Which of 11 crystals of space group Pmm2 that contain platinum has a Debye temperature of 305 K, within 5 K? The Debye temperature is calculated for one candidate at a time with PET-OMat-S in UPET. For each candidate, the volume per atom is already known from previous calculations:

```
candidate	volume per atom (Å³)
Cu4Ag3Pt	14.549
PtIrSi2	14.409
Co3NiPdPt	12.556
ZnNiCuPt	13.017
Co4Cu5Pt3	12.728
MnFe2Co7Pt2	12.010
BaSrAl2Pt2	26.440
Mn3NiPdPt	14.164
MnFePdPt	14.415
Ni3Pd2PtRu2	13.350
Mn4Fe3CoPt4	13.330
```

The choice of candidate follows a pattern seen earlier for crystals of space group Pmm2 that contain platinum. Where the volume per atom is larger, the Debye temperature is mostly lower.

The calculation for ZnNiCuPt, the first candidate, gives 296 K. This is too low, so a crystal with a smaller volume per atom is next: Co3NiPdPt, with 12.556 Å³. It gives 390 K. The last value is too high. A larger volume per atom points to Co4Cu5Pt3, at 12.728 Å³, which gives 307 K. This result lies within the tolerance, which identifies the crystal being searched for.